Locating a crystal with a set estimated Vickers hardness among crystals of space group Cmc2_1

The estimated Vickers hardness of 8 crystals of space group Cmc2_1 is calculated one candidate at a time, with PET-MAD-S 1.6 in UPET 0.3.1, until one reaches 6 GPa within 1 GPa.

For each candidate, the mean nearest-neighbour distance from earlier calculations is:

```
candidate	mean nearest-neighbour distance (Å)
In3As2P	2.587
Ga2BP3	2.107
GeSn3C2	2.271
Si2Ge3Sn	2.440
Ga3As2N	2.134
Si3Ge2C	2.070
SiGe3Sn2	2.487
Si3GeC2	1.976
```

The choice is guided by earlier results for crystals of space group Cmc2_1: a larger mean nearest-neighbour distance usually comes with a lower estimated Vickers hardness. For GeSn3C2, the first candidate, the estimated Vickers hardness is 8 GPa. Too high. Next is a crystal with a larger mean nearest-neighbour distance: SiGe3Sn2, at 2.487 Å. It gives 6 GPa. This meets the target within the tolerance, so the search ends here with this crystal.